**Screening of crystals that contain indium for a target band gap**

Target: a band gap of 1.65 eV, within 0.10 eV, among 14 crystals that contain indium. Each candidate is calculated in turn with PBE in Quantum ESPRESSO. Prior to these calculations, all structures had been relaxed with PBEsol. Known in advance for all candidates is the mean atomic mass, given in the following table.

| candidate | structure | mean atomic mass (u) |
|---|---|---|
| MgAlIn3CdO8 | R3m | 45.4 |
| LiIn2CuTe4 | I-4 | 101.3 |
| InAlSb2 | Pmn2_1 | 96.3 |
| La4ScIn3O12 | P-1 | 56.9 |
| AlInO3 | R-3c | 38.0 |
| InAuSb2 | P-4m2 | 138.8 |
| LiIn3O2 | R-3m | 63.9 |
| InCuAu2 | P3m1 | 143.1 |
| In3Cu5O4 | Pm | 60.5 |
| ScAlInN3 | Imm2 | 38.1 |
| Ti6GaIn | P-6m2 | 59.0 |
| ScAlGaInN4 | P2/m | 39.1 |
| AlGaInN3 | Cm | 42.3 |
| Al4GaInN6 | Cm | 31.4 |

Among crystals that contain indium, a higher mean atomic mass has mostly gone with a smaller band gap in earlier results. The choice is guided by this.

LiIn3O2 is calculated first. Its band gap comes out as 0.00 eV. To bring the result up, AlInO3 is calculated next, with a lower mean atomic mass of 38.0 u. It gives 2.18 eV. A linear estimate from the last two results places the target near a mean atomic mass of 44.3 u. The closest remaining candidate, MgAlIn3CdO8 at 45.4 u, gives 1.71 eV. The target of 1.65 eV is met by this crystal. The search is complete after three runs.